Screening crystals of four elements for a given volume per atom

The aim here is to find, among 12 crystals of four elements, one with a volume per atom of 14.84 Å³ to within 0.30 Å³. Each candidate is calculated in turn using PBE+U in VASP.

The candidates and their known mean atomic mass are as follows.

\begin{tabular}{lr}
\hline
candidate & mean atomic mass (u) \\
\hline
Ba2MnCrO6 (Fm-3m) & 48 \\
Eu2Ru3Si3Ge2 (Ibam) & 84 \\
CsVTeO6 (Imma) & 45 \\
NaCoP2O7 (C2) & 23 \\
CsNb2CoO7 (Pmc2\_1) & 45 \\
Al3FeB6O15 (R3) & 18 \\
Eu3Si6N4O9 (P3) & 37 \\
CaCuTeO (Pmmm) & 62 \\
Li5Ni5Cu2O12 (C2) & 27 \\
SrMn2Ni2O8 (R-3) & 34 \\
K2NaCrF6 (Fm-3m) & 27 \\
BaCrNiO4 (Pmmn) & 45 \\
\hline
\end{tabular}

For crystals of four elements, a higher mean atomic mass has mostly gone along with a larger volume per atom in earlier results. That trend guides which candidate to try.

1. The search opens with Eu3Si6N4O9, and its volume per atom is 13.53 Å³.
2. The value falls short, so we move to CsVTeO6, with a higher mean atomic mass of 45 u, and obtain 14.66 Å³.

That makes it the crystal the search was after, and it ends after two runs.